Here the question is which of 10 crystals that contain strontium gives a density of states near the Fermi level of 0.47 states/eV per atom. A deviation of 0.01 states/eV per atom is allowed. The density of states near the Fermi level is calculated candidate by candidate, using r2SCAN+SOC in the unnamed code. The geometries were not relaxed in this step. They had been relaxed with r2SCAN before.

The table lists the mean atomic mass of each candidate. These values are already known.

| candidate | mean atomic mass (u) |
|---|---|
| Sr2CuI2Cl4 (I4/mmm) | 70.5 |
| Sr2ZnPt (R3m) | 108.9 |
| SrAl2GaSi (P-3m1) | 47.9 |
| SrCu2O3 (Cmmm) | 43.8 |
| Sr2HgPt (R3m) | 142.7 |
| Sr2CdPt (R3m) | 120.7 |
| Sr2LiPt (R3m) | 94.3 |
| SrZnAu5 (I-4m2) | 162.5 |
| SrZn3Ga (I4mm) | 70.7 |
| SrCu2Sb2 (P4/nmm) | 91.6 |

The choice is guided by earlier results. In crystals that contain strontium, the mean atomic mass and the density of states near the Fermi level mostly rise together. A higher mean atomic mass points to a higher density of states near the Fermi level.

Start with Sr2ZnPt. The calculation gives 0.54 states/eV per atom.

The value is too high. The next crystal, Sr2LiPt, has a lower mean atomic mass: 94.3 u. It gives 0.65 states/eV per atom.

The result for Sr2LiPt moved away from the target. This goes against the rule of thumb. So the mean atomic mass is not all that counts. The search goes on. Since the result is too high, the next candidate has a lower mean atomic mass. This is SrCu2O3, at 43.8 u, and it gives 0.30 states/eV per atom.

Use a straight line through the two latest results. It suggests a mean atomic mass of about 68.3 u. The nearest candidate left is Sr2CuI2Cl4, at 70.5 u. It gives 0.48 states/eV per atom.

The value lies within the tolerance. The crystal we wanted has been found.